Calculations with MACE-MPA-0 in MACE are used to find the pressure at which GaB2PN2 (P3m1) has a mean nearest-neighbour distance of 1.7286 Å, to within 0.0020 Å. The choice is limited to 0, 4, 8, 12 and 16 GPa, because runs were possible only at these settings.

A first run at 0 GPa results in 1.7417 Å. Up to this point the value was too high. It is known that pressure usually brings the atoms closer together, so the search moved to 8 GPa and obtained 1.7176 Å. The last two runs give a linear estimate of about 4.3 GPa. The nearest setting to this is 4 GPa, where the result is 1.7292 Å. The result lies close enough to 1.7286 Å to count as a match, and the search stopped here.

The following table gives every run from this section in the order of calculation.

| pressure (GPa) | mean nearest-neighbour distance (Å) |
|---|---|
| 0 | 1.7417 |
| 8 | 1.7176 |
| 4 | 1.7292 |